# Locating a chosen surface energy among films with (111) faces

The search concerns 13 films with (111) faces, and the goal is a surface energy of 2.1 J/m², within 0.1 J/m². With PBE in VASP, the candidates are calculated one at a time. For every candidate the mean nearest-neighbour distance is already known from earlier calculations. The table below collects these values.

| candidate | crystal structure | film | mean nearest-neighbour distance (Å) |
|---|---|---|---|
| Au(111) | fcc | 11.8 Å | 2.9368 |
| Ag3Pd(111) | Cu3Au type | 4.7 Å | 2.7922 |
| Co3Ag(111) | Cu3Au type | 8.5 Å | 2.4707 |
| ScPt3(111) | Cu3Au type | 6.9 Å | 2.7972 |
| CdAu3(111) | Cu3Au type | 7.3 Å | 2.9687 |
| Cs2TaCl6(111) | Fm-3m | 18.4 Å | 2.7114 |
| ZnAl3(111) | Cu3Au type | 9.3 Å | 2.8087 |
| Ni(111) | fcc | 8.1 Å | 2.4660 |
| K2S(111) | antifluorite | 8.6 Å | 3.2284 |
| W(111) | bcc | 3.6 Å | 2.4816 |
| Al3Ni(111) | Cu3Au type | 6.7 Å | 2.6370 |
| In(111) | bcc | 8.8 Å | 3.2369 |
| Co(111) | fcc | 12.2 Å | 2.4406 |

Previous results for films with (111) faces indicate that a larger mean nearest-neighbour distance mostly comes with a lower surface energy. Candidates are chosen with this in mind.

The first candidate is Ni(111), whose surface energy comes out at 1.9 J/m². Below the target as it is, this result calls for a crystal with a smaller mean nearest-neighbour distance. The choice falls on Co(111), with 2.4406 Å, which gives 2.1 J/m². This crystal is the one sought, and the search ends after two runs.